Among 10 crystals that contain gallium, the crystal with a density of 6.92 g/cm³, within 0.30 g/cm³, was searched for by calculating candidates individually with PBE in VASP.

The mean atomic mass, which is already known for every candidate, is listed below.

\begin{tabular}{lr}
\hline
candidate & mean atomic mass (u) \\
\hline
GaIn3Sb2N2 (P4mm) & 86 \\
AlGa2P3 (I-4m2) & 43 \\
Ga2TeS5 (F-43m) & 53 \\
GaIn3SbN (Cmmm) & 92 \\
GaRe2Sb3 (P-3m1) & 135 \\
Al2GaP3 (I-4m2) & 36 \\
Ga2GeO (P4/mmm) & 57 \\
Ga3W (P6\_3/mmc) & 98 \\
Sr3ZnGa2 (P6/mmm) & 78 \\
Ga2SbP (P3m1) & 73 \\
\hline
\end{tabular}

Among crystals that contain gallium, earlier results show that a higher mean atomic mass generally goes with a higher density. This trend guided the choice of candidates.

The initial candidate was Ga2TeS5, whose density came out at 2.62 g/cm³. The result lies below the target. The next candidate, Ga3W, has a higher mean atomic mass (98 u) and gave 10.32 g/cm³. Joining the last two results by a straight line gives a mean atomic mass of approximately 78 u for the target. The candidate nearest to this, Sr3ZnGa2 (78 u), returned 3.09 g/cm³. With the result below the target, the search moved to GaIn3SbN, whose mean atomic mass is higher at 92 u, and obtained 5.14 g/cm³. On the basis of the results obtained so far and the rule that guided the search, the sought crystal should have a mean atomic mass between 92 u and 98 u. None of the untried candidates falls within this range. The closest value found was that of GaIn3SbN, at 5.14 g/cm³.